Finding the biaxial strain in the (0001) plane at which TiCu (WC type) reaches a target density

For TiCu (WC type), which biaxial strain in the (0001) plane brings the density to 7.19 g/cm³? We accept a result within 0.01 g/cm³. Calculations are done with LDA, using Quantum ESPRESSO 7.5. The setting is limited to a fixed set. It can take -2.4, -1.6, -0.8 and 0 %, and nothing in between.

Starting at 0 % gives 7.02 g/cm³.

We try -1.6 % next, because the value is too low and stretching a crystal usually lowers its density. The run gives 7.18 g/cm³. Close enough. The search stops after two runs.